The task is to find which of 9 crystals that contain aluminium has an elastic constant C33 of 102.5 GPa, within 6.0 GPa. The elastic constant C33 is calculated for one candidate at a time, with HSE06 in the unnamed plane-wave code. Earlier calculations give the mean nearest-neighbour distance of each candidate. The table lists them.

| candidate | structure | mean nearest-neighbour distance (Å) |
|---|---|---|
| AlHg2 | I4/mmm | 3.0028 |
| AlCu2Mo | P4/mmm | 2.5607 |
| Al4GaIr5 | P4/mmm | 2.5892 |
| TaAlCu2 | P4/mmm | 2.6003 |
| NbAl5Ni2 | I4/mmm | 2.4819 |
| TiAl5Rh | P4/mmm | 2.5717 |
| Al4Ni3Rh | P4/mmm | 2.4876 |
| LaAlGa | P-6m2 | 2.8037 |
| AlCu2 | I4/mmm | 2.5485 |

Earlier results for crystals that contain aluminium show a trend. Those with a larger mean nearest-neighbour distance mostly have a lower elastic constant C33. This guides the choice. The rule applies only to crystals that contain aluminium.

First candidate: NbAl5Ni2. The calculation gives 252.4 GPa.

That is too high. The next candidate has a larger mean nearest-neighbour distance. It is LaAlGa, with a mean nearest-neighbour distance of 2.8037 Å. It gives 98.9 GPa.

This is the crystal sought. The search is complete.